To find at which biaxial strain in the (110) plane the Fermi velocity of LaTe (rock salt) comes to 5.89 ×10⁵ m/s, within 0.01 ×10⁵ m/s, we ran calculations with PBEsol in FLEUR. Before these calculations, the structures were relaxed with r2SCAN. The available settings are limited to -1.5, -0.75, 0, +0.75 and +1.5 %, and no runs are possible between or beyond them.

A first run at 0 % gives 6.02 ×10⁵ m/s. The result is too high. To see which way to move, a second run is made at +1.5 %, giving 5.88 ×10⁵ m/s. With this result inside the tolerance, the search for 5.89 ×10⁵ m/s is complete after two runs.